Task: find the strain along [010] under uniaxial stress at which the volume per atom of GeSnF8 (C2/m) reaches 13.677 Å³, within 0.020 Å³. We answer this with PBE+D3(BJ) calculations in the unnamed plane-wave code. Pick the setting from this list: -1, 0, +1 and +2 %. Other values cannot be run.

The first run is at 0 %. It gives 13.441 Å³. The current value is too low. Because stretching a crystal usually gives it more volume, the next setting is +1 %. This run gives 13.562 Å³.

A linear estimate from the last two runs gives about +2.0 %. The nearest setting available is +2 %. There we get 13.683 Å³. That meets the target of 13.677 Å³. No more runs are needed.

The following table gives each run from the steps above, in the order they were made.

```
strain (%)  volume per atom (Å³)
0                         13.441
1                         13.562
2                         13.683
```